Find the biaxial strain in the (100) plane at which CoNiI4 (C2/m) has a density of 5.99 g/cm³, within 0.01 g/cm³. The runs use rev-vdW-DF2 in VASP. Only the settings 0, +1, +2 and +3 % can be used for runs.

The first run, at 0 %, gives 6.25 g/cm³.
The value is too high. We know that stretching a crystal usually lowers its density, so +2 % is the setting to try, and it yields 6.08 g/cm³.
A linear estimate gives about +3.1 %. The nearest setting that can be run is +3 %. It gives 5.99 g/cm³.
Close enough to 5.99 g/cm³, within the tolerance. Done.